The goal is a mean nearest-neighbour distance of 3.232 Å, within 0.001 Å, for LaSb (rock salt). The setting to adjust is the thickness of a film with (001) faces, and each run uses PBE in CP2K. Runs can only be set up at the following settings: 9.7, 12.9, 16.1 and 19.4 Å.

At 19.4 Å, the first run gives 3.244 Å.

Since the starting setting was an extreme one and its result came out too high, the search can only move in one direction. Trying 16.1 Å gives 3.238 Å.

Since the last step did not go far enough, we continue to 12.9 Å and get 3.232 Å.

This result lies within the tolerance, and the search ends here.

Below, each run appears in the order it was made.

\begin{tabular}{lr}
\hline
thickness (Å) & mean nearest-neighbour distance (Å) \\
\hline
19.4 & 3.244 \\
16.1 & 3.238 \\
12.9 & 3.232 \\
\hline
\end{tabular}